To find the biaxial strain in the (001) plane at which Cd3Hg2Te3S2 (Cm) has a mean nearest-neighbour distance of 2.6200 Å within 0.0010 Å, runs at several settings are calculated with LDA in the unnamed plane-wave code. Calculations are available only at -3, -1.5, 0, +1.5 and +3 %.

The search begins at -3 %, which gives 2.5950 Å. So far the value is too low. It is known that stretching a crystal usually moves its atoms apart, and this points to -1.5 % as the next setting. The calculation there gives 2.6051 Å. The last step helped but fell short, so +1.5 %, further on, comes next. It yields 2.6196 Å. Since the value is now within the tolerance, no further runs are needed. The search took three runs in all.